Out of 13 point defects in crystals that contain cobalt, which one has a defect formation energy of 1.6 eV, within 0.1 eV? We calculate defect formation energy one candidate at a time with PBE in Quantum ESPRESSO. From earlier calculations we already know the maximum shift of a host atom for every candidate. The table lists them.

```
candidate  crystal structure                                                                     defect  max. shift of a host atom (Å)
CoMoSi          half-Heusler                                               Si vacancy, cell of 23 atoms                           0.07
Al3Co                 P4/mmm                                Al vacancy (13-fold site), cell of 31 atoms                           0.07
CoNiCu                  P3m1                                               Ni vacancy, cell of 26 atoms                           0.04
CoSi                   P2_13                                           B interstitial, cell of 33 atoms                           0.30
Fe2Co21B6              Fm-3m                                                B vacancy, cell of 28 atoms                           0.06
Nb4CoP                P4/mcc                                               Nb vacancy, cell of 23 atoms                           0.17
Ti2Al3Co3              P-4m2                       Ti vacancy (next to 8 Al and 4 Co), cell of 31 atoms                           0.24
Co3Sn2S2                R-3m                                                S vacancy, cell of 27 atoms                           0.15
Co                    I4/mmm  H interstitial, +2.4% biaxial strain in the (001) plane, cell of 28 atoms                           0.06
VFeCoSi                F-43m                                        Co-on-Fe antisite, cell of 32 atoms                           0.02
Fe7Co                  Im-3m                                Fe vacancy (next to 8 Fe), cell of 31 atoms                           0.09
Co23B6                 Fm-3m                                                B vacancy, cell of 28 atoms                           0.06
Co3NiSi4                  R3                 Si vacancy (next to 6 Co, 1 Ni and 6 Si), cell of 31 atoms                           0.12
```

In point defects in crystals that contain cobalt, the trend from earlier results is that the defect formation energy is mostly higher where the maximum shift of a host atom is larger. We'll let that guide the choice. First up is the B interstitial in CoSi: 3.1 eV. The value being too high, the search turns to the Nb vacancy in Nb4CoP, which has a smaller maximum shift of a host atom (0.17 Å). Its calculated value is 3.0 eV. Too high. Next is the B vacancy in Fe2Co21B6, whose maximum shift of a host atom is smaller at 0.06 Å, and it gives 1.8 eV. A straight line through the last two results puts the target at a maximum shift of a host atom of about 0.04 Å. The closest remaining candidate is the Ni vacancy in CoNiCu, at 0.04 Å, and it gives 1.6 eV. That's within the tolerance of the target, so we have found our crystal.